Searching films with (001) faces for a wanted ionisation energy

We have 11 films with (001) faces. We want one with an ionisation energy of 7.157 eV, give or take 0.200 eV. Each candidate is calculated separately with SCAN in VASP. The structures were relaxed beforehand. That was done with PBEsol. We start from what earlier calculations give us. That is the band gap of every candidate, listed below.

```
candidate      crystal structure                     film  band gap (eV)
Zr3Se2O4(001)                  –   8 Å, Se at the surface           1.11
Cd2P3I(001)                 C2/c                    7.4 Å           0.34
LaY2N3(001)                    –  15 Å, La at the surface           0.53
PbSe(001)              rock salt                    9.2 Å           0.89
Al2O3(001)                  C2/m                   10.9 Å           3.42
NaCl(001)              rock salt                   14.0 Å           5.91
YN(001)                        –   15 Å, Y at the surface           0.52
MgTa2O6(001)            P4_2/mnm                   18.4 Å           3.05
TiO2(001)                   Pnma                   13.5 Å           3.03
TaAlO4(001)                    –   10 Å, O at the surface           3.41
InI(001)                    Cmcm                   14.1 Å           1.85
```

Earlier results give us a hint for films with (001) faces. Those with a larger band gap mostly have a higher ionisation energy as well. We let this guide the choice.

Take Al2O3(001) first. It gives 6.916 eV.

That is too low. So we want a crystal whose band gap is larger. We take NaCl(001), with a band gap of 5.91 eV. It gives 7.055 eV.

That result falls inside the tolerance. The search ends here with this crystal, after two runs.